### Searching crystals of space group P3m1 that contain sulfur for a given minimum direct gap

The aim is to find, among 13 crystals of space group P3m1 that contain sulfur, one with a minimum direct gap of 0.850 eV, within 0.070 eV. Candidates are calculated one by one with HSE06@PBE in GPAW. The crystal structures were relaxed beforehand with PBE+D3(BJ).

For every candidate the mean atomic mass is known in advance:

| candidate | mean atomic mass (u) |
|---|---|
| Hf5Se4S6 | 93.4 |
| ZnSnS3 | 56.1 |
| Hf2Sn2SeS7 | 74.8 |
| Al8Se7S | 50.0 |
| ZrSnS4 | 56.4 |
| W2Se3S | 106.1 |
| WMoSe3S | 91.5 |
| HfSn3Se6S2 | 89.4 |
| Sn5SeS9 | 64.1 |
| Sn5Se2S8 | 67.2 |
| GaTlS2 | 84.6 |
| MgPbSeS | 85.6 |
| GaIn5Se5S | 89.2 |

Among crystals of space group P3m1 that contain sulfur, a higher mean atomic mass has mostly gone with a smaller minimum direct gap in earlier results. The choice follows this trend.

GaTlS2 comes first. Its minimum direct gap is 0.959 eV. The last result is too high. A higher mean atomic mass points to GaIn5Se5S (89.2 u), which gives 0.833 eV. This crystal meets the target of 0.850 eV, and the search ends after two runs.